Searching crystals of space group Cmcm for a wanted formation energy

We search 16 crystals of space group Cmcm for a formation energy of −1.21 eV/atom, within 0.10 eV/atom. Each candidate needs its own calculation. These use r2SCAN in VASP.

We start from known values. The table shows the mean nearest-neighbour distance of each candidate, taken from earlier calculations.

```
candidate	mean nearest-neighbour distance (Å)
CuAgSe	2.4397
VCrO4	1.7537
Ag2SiO3	1.8088
VZnO3	1.8218
YSc2In2N5	2.2843
K2SiO3	2.0410
VNiO3	1.8216
MgAl2	2.8907
Al3NiCuIr	2.4682
Li2AgBi	2.8375
K2TeOF4	2.1691
Hf2NbN3	2.2107
Ca3Sn2O7	2.1062
CaPtO3	2.0869
Re3C	2.1569
Hf2ZnO5	2.0042
```

The choice is guided by earlier results for crystals of space group Cmcm. In those, the mean nearest-neighbour distance and the formation energy mostly increase together. A larger mean nearest-neighbour distance therefore points to a higher formation energy.

First comes Hf2ZnO5. The calculated formation energy is −3.28 eV/atom. The result is below the target. The next candidate should have a larger mean nearest-neighbour distance. We take Li2AgBi, whose mean nearest-neighbour distance is 2.8375 Å. It gives −0.37 eV/atom. A linear estimate from the last two results points to a mean nearest-neighbour distance near 2.5970 Å. The closest remaining candidate is Al3NiCuIr (2.4682 Å). The result is −0.50 eV/atom. The last result is too high. We therefore try Hf2NbN3, whose mean nearest-neighbour distance of 2.2107 Å is smaller. This gives −1.73 eV/atom. The last two results give a linear estimate. The target should lie at a mean nearest-neighbour distance of about 2.3196 Å. Among those left, YSc2In2N5 is closest at 2.2843 Å. It yields −1.21 eV/atom. This is the crystal we were looking for. The search stops here.